### Finding the strain along [010] under uniaxial stress that gives Ta2O5 (C2/m) a chosen band gap

Suppose we need the band gap of Ta2O5 (C2/m) to be 3.16 eV, within 0.01 eV. We find the strain along [010] under uniaxial stress that achieves this by calculating with rev-vdW-DF2 in CP2K 2026.2 at one setting after another. Before these calculations, the structures had been relaxed with another method, PBEsol. Runs were not possible at arbitrary settings. We could use -1.6, -0.8, 0, +0.8 and +1.6 % and no others.

To start, we try 0 %, which gives 3.22 eV. We are above the target. To learn which way to go, we need a second run, and at +1.6 % it gives 3.16 eV. That is close enough to the target of 3.16 eV, and no further runs were needed. In total the search took two runs.